### How the pressure controls the mean nearest-neighbour distance of Li3Sb (P6_3/mmc)

For Li3Sb (P6_3/mmc), the mean nearest-neighbour distance depends on the pressure. The aim is a mean nearest-neighbour distance of 2.657 Å, within 0.009 Å. We calculate it with PBEsol in VASP 6.6.1. Calculations are available only at the following settings: 0, 1.5, 3 and 4.5 GPa.

At 0 GPa, the starting point, the value is 2.681 Å. The current value is too high. We recall that pressure usually brings the atoms closer together. This points to 3 GPa as the next setting, and the calculation gives 2.597 Å. Drawing a straight line through the last two points, we expect the target near 0.9 GPa. The run at 1.5 GPa, the nearest setting, gives 2.636 Å. The target of 2.657 Å falls between the results of 0 GPa and 1.5 GPa, which are adjacent settings. Both miss the tolerance. We therefore report 1.5 GPa as the closest, with 2.636 Å. A linear estimate gives about 0.8 GPa for the target.